# A screen of crystals that contain magnesium for a target Drude plasma energy

The target is a Drude plasma energy of 5.82 eV, within 0.07 eV. The candidates are 8 crystals that contain magnesium. One candidate at a time is calculated with PBEsol in the unnamed code. Each candidate has a volume per atom from earlier calculations. These values are collected in the table.

| candidate | structure | volume per atom (Å³) |
|---|---|---|
| Y3Mg2Zn | P-3m1 | 24.79 |
| SrMg2InGe | I4mm | 25.01 |
| Mg3InC | Pm-3m | 17.70 |
| MgSc | CsCl type | 22.61 |
| MgRu2 | cubic Laves | 15.59 |
| CaMg3 | Fm-3m | 25.48 |
| MgRh | CsCl type | 14.65 |
| MgAuSn | P6_3mc | 21.95 |

The choice of candidate follows a rule for crystals that contain magnesium. In earlier results, a larger volume per atom mostly came with a lower Drude plasma energy.

1. The first candidate is Y3Mg2Zn. Its Drude plasma energy comes out as 3.01 eV.
2. A result that is too low calls for a smaller volume per atom. The candidate MgRh has 14.65 Å³. It yields 6.99 eV.
3. The last two results, joined by a straight line, suggest a volume per atom of about 17.63 Å³. Among those left, Mg3InC (17.70 Å³) is closest, and it gives 5.81 eV.

This is the crystal sought. The search stops after three runs.